Searching crystals of four elements for a target net spin moment per atom

Among 10 crystals of four elements, I want one whose net spin moment per atom is 0.38 μB, within 0.05 μB. I run PW91 in GPAW, one candidate after another. The structures were relaxed beforehand with PBE. I start from the densities of states near the Fermi level calculated earlier for each candidate.

```
candidate           DOS within 0.2 eV of the Fermi level (states/eV per atom)
MnFeNiPd (Pmmm)                                                          1.06
Li2NbOsO6 (R3)                                                           0.39
Li2TaOsO6 (R3)                                                           0.28
FeCo3Ni3Pt (P4mm)                                                        1.04
Co2NiPdPt2 (C2/m)                                                        1.09
MnFeNiCu (Pmmm)                                                          0.95
MnGaCu2Se4 (I-4)                                                         0.34
MnCoNi3Pt3 (P-4m2)                                                       1.08
ZrTiCoSi2 (I-4m2)                                                        0.88
TiVCrN3 (P3m1)                                                           0.50
```

Previous results for crystals of four elements link density of states near the Fermi level and net spin moment per atom. Those with a higher density of states near the Fermi level mostly have a larger net spin moment per atom, and I choose on that basis.

First candidate: Li2TaOsO6. Result: 0.27 μB. That is below the target. Next is Li2NbOsO6, with a higher density of states near the Fermi level of 0.39 states/eV per atom. Result: 0.22 μB. Against expectation, Li2NbOsO6 ends up further from the target. Other things besides the density of states near the Fermi level matter. I carry on. With the result too low, TiVCrN3 is chosen for its higher density of states near the Fermi level of 0.50 states/eV per atom. It returns 0.39 μB. This crystal fits, which ends the search.